### Crystals of two elements: screening for a target density

Our aim is a crystal with a density of 8.499 g/cm³, within 0.400 g/cm³, among 13 crystals of two elements. We calculate candidates one after the other with EAM in LAMMPS 22 Jul 2025.

The following table gives the known mean atomic mass for each candidate.

| candidate | structure | mean atomic mass (u) |
|---|---|---|
| TiTa | P4/nmm | 114 |
| Ta7W | P2/m | 181 |
| Fe2Ni | Cmme | 57 |
| Al3Ni | Cu3Au type | 35 |
| WMo5 | P4/mmm | 111 |
| PdPt | P4/mmm | 151 |
| TaMo | P4/nmm | 138 |
| WMo3 | C2/m | 118 |
| PdPt5 | P-6m2 | 180 |
| Co4Pd | Immm | 68 |
| TiCo | CsCl type | 53 |
| Ta7Ni6 | R-3m | 125 |
| WMo | C2/m | 140 |

Earlier results for crystals of two elements show that those with a higher mean atomic mass mostly have a higher density, and this guides the choice.

We start with PdPt, which gives 16.976 g/cm³. To bring the value down, we take Fe2Ni, a crystal with a lower mean atomic mass of 57 u. The result is 8.270 g/cm³. With this result the crystal matches 8.499 g/cm³, and the search stops after two runs.